Task: find the biaxial strain in the (111) plane at which the minimum direct gap of Si3N4 (I-43d) reaches 5.053 eV, within 0.007 eV. Calculations use GFN1-xTB in tblite. All structures were first relaxed with PBE and then used as input. The search is confined to -1, -0.5, 0, +0.5 and +1 %, since runs are possible at these settings only.

Run 1 at 0 %: 5.104 eV. The value exceeds the target. To establish which way to go, a run at -0.5 % follows. It gives 5.119 eV. Since the last step increased the deviation, the search switches to +1 %, which yields 4.995 eV. A straight line through the two latest points meets the target near +0.30 %, so +0.5 % is chosen. Result: 5.056 eV. That meets the target of 5.053 eV within the set tolerance, so no further runs are needed.